**Density of ScZr3N (Cmcm) as a function of share of Zr replaced by Hf**

This section finds the share of Zr replaced by Hf giving ScZr3N (Cmcm) a density of 11.159 g/cm³, within 0.300 g/cm³, using PBEsol calculations in VASP. The permitted settings are 0, 33.3, 66.7, 83.3 and 100 %. No other values can be requested.

The search starts at 0 %, which gives 5.910 g/cm³.

33.3 % is run second. The first run used an extreme setting and gave too low a value, which leaves only settings on one side. The value for 33.3 % is 7.573 g/cm³.

The last step moved in the right direction but not far enough. The next run, at 83.3 %, gives 10.152 g/cm³.

The change was in the right direction but short of the target. At 100 %, the result is 11.032 g/cm³.

That lies within the tolerance, so no further runs are made.